For Fe3Co10Pt (P3m1), the question is which biaxial strain in the (0001) plane brings the maximum atomic spin moment to 2.412 μB, within 0.010 μB. Runs with PBEsol in VASP settle it. Calculations are available only at the following settings: -2, -1, 0, +1 and +2 %.

The search starts at 0 %, where the calculation gives 2.354 μB. The result falls short of the target. One run cannot show the direction, so we try +1 % as well and obtain 2.417 μB.

The result meets the target of 2.412 μB within the tolerance, which ends the search after two runs. For completeness, interpolation between the runs gives about +0.92 % for exactly 2.412 μB.